## Selection among crystals that contain gold by maximum zone-centre phonon frequency without LO shift

This section searches 9 crystals that contain gold for a maximum zone-centre phonon frequency without LO shift of 141.9 cm⁻¹ within 4.0 cm⁻¹, calculating one candidate after another with PET-OMAD-S in UPET 0.3.1.

The table lists the mean nearest-neighbour distance of each candidate as obtained in earlier calculations.

| candidate | structure | mean nearest-neighbour distance (Å) |
|---|---|---|
| CuAu5Sn6 | P-3m1 | 2.75 |
| Au7Pd | Cmmm | 2.84 |
| Y5AuTe4 | I4/m | 2.93 |
| K3AuO | Pm-3m | 2.81 |
| In4Au | Ccce | 2.83 |
| Au6GeSn | Pmm2 | 2.87 |
| MgAu | CsCl type | 2.82 |
| KAuF4 | I4/mcm | 2.06 |
| Au3Pb | Cu3Au type | 3.03 |

The choice is guided by earlier results for crystals that contain gold, in which a larger mean nearest-neighbour distance was mostly accompanied by a lower maximum zone-centre phonon frequency without LO shift.

Starting with Au3Pb, the calculated maximum zone-centre phonon frequency without LO shift is 109.5 cm⁻¹. The value is below the target, which calls for a smaller mean nearest-neighbour distance. Au6GeSn, at 2.87 Å, gives 141.3 cm⁻¹. This is the crystal sought. The search is complete after two runs.